For ZrCd2 (I4/mmm), the biaxial strain in the (001) plane is sought at which a maximum zone-centre phonon frequency without LO shift of 158 cm⁻¹ is obtained, with a tolerance of 1 cm⁻¹. All runs were carried out with PBEsol in GPAW 26.7.0. Runs can be carried out at -3, -1.5, 0, +1.5 and +3 % and at no other settings.

The first calculation, at -3 %, gives 163 cm⁻¹. A value that was too high was obtained at the extreme setting used first, so that only one side of the range was left to be searched. The calculation with 0 % gave 154 cm⁻¹. The straight line through the two latest values crosses the target at roughly -1.3 %. Accordingly, -1.5 % is chosen as the nearest available setting, and 158 cm⁻¹ is obtained. This result meets the target within the tolerance. The search was accordingly concluded, three runs having been made in all.